Which of 11 crystals of space group I4/mmm that contain molybdenum reaches a density of 9.5 g/cm³, within 0.3 g/cm³? To answer this, I computed the density of one candidate at a time with r2SCAN in the unnamed plane-wave code.

The table below gives the known mean atomic mass of every candidate.

| candidate | mean atomic mass (u) |
|---|---|
| Al3Ru4Mo | 72.65 |
| CrRe2MoO12 | 44.52 |
| La2MoO2 | 81.15 |
| TaW5Mo2 | 161.51 |
| TaMo2 | 124.28 |
| Mo2Pb3O7 | 77.12 |
| Ti3MoC4 | 35.95 |
| NbMo2 | 94.94 |
| VMo2 | 80.95 |
| WMo2 | 125.25 |
| TiAl2Mo | 49.45 |

I chose candidates using a trend seen in earlier results for crystals of space group I4/mmm that contain molybdenum: those with a higher mean atomic mass mostly also have a higher density.

The search opened with TaW5Mo2, which yielded 16.7 g/cm³. The value exceeds the target. I therefore chose a candidate with a lower mean atomic mass, namely La2MoO2 (81.15 u), and obtained 5.9 g/cm³. A straight line through the last two results puts the target at a mean atomic mass of about 107.94 u. Of the remaining candidates, NbMo2 comes closest, at 94.94 u, and it gave 9.6 g/cm³. This crystal is therefore the one I was looking for.